**Crystals of space group R3c: selection by elastic constant C44**

The task is to find, among 11 crystals of space group R3c, one with an elastic constant C44 of 71 GPa to within 3 GPa. Candidates are calculated one by one with PBEsol in VASP. The formation energy of each candidate is known from earlier calculations and is listed below.

```
candidate  formation energy (eV/atom)
AlGaO3                        -2.5495
AlBiO3                        -2.2117
NaNbO3                        -2.6089
AlInS3                        -0.8145
AlInO3                        -2.3622
AlInSe3                       -0.6216
AlGaSe3                       -0.6104
HfCdO3                        -2.6132
CdSnO3                        -1.5011
AlGaS3                        -0.8337
CdTiO3                        -2.3344
```

In earlier results for crystals of space group R3c, those with a higher formation energy have mostly shown a lower elastic constant C44. The search makes use of this.

1. For AlInO3, the first candidate, the elastic constant C44 comes out at 94 GPa.
2. With the result above the target, CdSnO3 follows, having a formation energy of -1.5011 eV/atom, which is higher. Its result is 72 GPa.

That result is within the tolerance, and this crystal is therefore the one sought.